For GaCo (CsCl type), we search for the share of Ga replaced by Al that gives a density of states near the Fermi level of 0.546 states/eV per atom within 0.008 states/eV per atom, using PBE in the unnamed code. A run is possible at 0, 25, 50, 75 and 100 %, and at no setting in between or beyond.

At 0 %, the first calculation yields 0.596 states/eV per atom. A value that is too high at the outermost setting leaves only one direction open. The search therefore tries 25 % next and obtains 0.560 states/eV per atom. That step points the right way but falls short, so we go further, to 75 %, which yields 0.482 states/eV per atom. The runs at 25 % and 75 % enclose the target. A run at 50 %, between the two, yields 0.521 states/eV per atom. Between 25 % and 50 % the result passes the target of 0.546 states/eV per atom, but both values stay outside the tolerance and no further setting is available. The best result is 0.560 states/eV per atom, at 25 %. A straight line through the two results reaches the target at about 34 %.